The task is to pick out, among 15 crystals of space group Fd-3m, one with a volume per atom of 45.97 Å³, within 1.00 Å³. Each candidate is calculated in turn with PBE in VASP 6.6.1. For every candidate, the mean atomic mass is known in advance and given in the following table.

```
candidate,mean atomic mass (u)
CsSe,105.9
AgW,145.9
Zn4O,55.5
NaBe,16.0
PdB3,34.7
CaO,28.0
LiNd,75.6
KSbO3,41.8
BaNd,140.8
ZnC3,25.4
CsV,91.9
KAl,33.0
Bi2P5,81.8
BO,13.4
LiRu,54.0
```

Past results for crystals of space group Fd-3m suggest that a higher mean atomic mass mostly comes with a larger volume per atom. The search leans on that tendency when picking candidates.

The calculation begins with KAl and returns 28.45 Å³. Being too low, the result points towards a higher mean atomic mass, so CsSe is tried next. Its mean atomic mass is 105.9 u, and it yields 38.35 Å³. Since the value is below the target, the search moves to a crystal with a higher mean atomic mass, namely BaNd (140.8 u), which gives 45.56 Å³. This result is close enough to the target of 45.97 Å³, which makes this crystal the one sought.